For NbAlO4 (P-4m2), the aim was to find the pressure at which the volume per atom reaches 9.31 Å³, to within 0.04 Å³. The calculations were made with PET-OMAD-S in UPET. Runs are possible only at the following settings: 0, 5, 10 and 20 GPa.

I began at 5 GPa, which gave 9.53 Å³. With the result too high, I relied on the fact that pressure lowers the volume per atom. That points towards 20 GPa, which gave 8.96 Å³. A linear estimate based on the last two runs gives about 10.8 GPa, so I took the nearest available setting, 10 GPa. It gave 9.32 Å³. As this is within the tolerance, no further runs were needed. The search took three runs in total.